Setting the mean nearest-neighbour distance of WMoTe4 (P-6m2) by varying the pressure

The aim of this part is to find the pressure at which the mean nearest-neighbour distance of WMoTe4 (P-6m2) reaches 2.741 Å, to within 0.001 Å, using rev-vdW-DF2 calculations in Quantum ESPRESSO. Only the settings 0, 1, 2, 3 and 4 GPa were available for the runs.

The search begins at 1 GPa, where the result is 2.736 Å. Physics gives a clear hint here: pressure usually brings the atoms closer together. With the value too low, the next setting to try was 0 GPa, and it produced 2.741 Å. As this falls within the allowed deviation from 2.741 Å, the search stopped here, having taken two runs in total.